The target is a maximum atomic spin moment of 1.60 μB (within 0.01 μB) for Fe5CoB6 (Amm2). Calculations with PBE in GPAW 26.7.0 locate the required biaxial strain in the (100) plane. We considered exclusively the values 0, +1.2, +2.4 and +3.6 %.

At 0 %, the initial calculation yields 1.48 μB. An initial calculation at the limit of the range gave a value below the target. Only settings in one direction are therefore left, and +1.2 % follows with 1.56 μB. Moving further in the same direction, we run at +2.4 % and obtain 1.62 μB. Between the adjacent settings +1.2 % and +2.4 %, the results enclose the target of 1.60 μB. Neither lies within the tolerance, however. The best available setting is +2.4 %, giving 1.62 μB. A linear estimate puts the target at roughly +2.0 %.